Using HSE06 in the unnamed plane-wave code, the strain along [001] under uniaxial stress is varied until the band gap of Ga4SbAs3 (Cm) lies within 0.01 eV of 0.29 eV. Runs are possible at -1.5, 0, +1.5 and +3 % only, so the answer has to be one of these settings.

With the setting at −1.5 %, the first result is 0.55 eV.

Starting at the edge of the range produced a result that was too high. The search therefore continues on the one remaining side with +1.5 %, for which the calculation gives 0.40 eV.

From a linear estimate through the last two runs, the target lies near +3.7 %, so the next run is at +3 %, the closest setting available. It gives 0.29 eV.

Here the target of 0.29 eV is met within the tolerance, after three runs in total.

Below, the runs are collected in the order in which they were performed.

<table>
<tr><th>strain (%)</th><th>band gap (eV)</th></tr>
<tr><td>−1.5</td><td>0.55</td></tr>
<tr><td>1.5</td><td>0.40</td></tr>
<tr><td>3</td><td>0.29</td></tr>
</table>